At which thickness of a film with (001) faces does BaCl2 (Pnma) have an electron affinity of 1.114 eV, to within 0.020 eV? Calculations with HSE06@PBE in GPAW are used to answer this. The crystal structures used here had been relaxed beforehand with PBEsol. For now, the runs are limited to the settings 4.7, 9.4, 14 and 18.7 Å.

A first run at 4.7 Å comes out at 1.637 eV. Starting from an end setting gave a result that is too high. The search therefore proceeds in the one direction left open, to 14 Å, where the result is 1.166 eV.

Going further in the same direction, the run at 18.7 Å gives 1.126 eV. With this result inside the tolerance, no further runs are needed.

Listed here, in the order they were made, are all the runs covered in this report.

| thickness (Å) | electron affinity (eV) |
|---|---|
| 4.7 | 1.637 |
| 14 | 1.166 |
| 18.7 | 1.126 |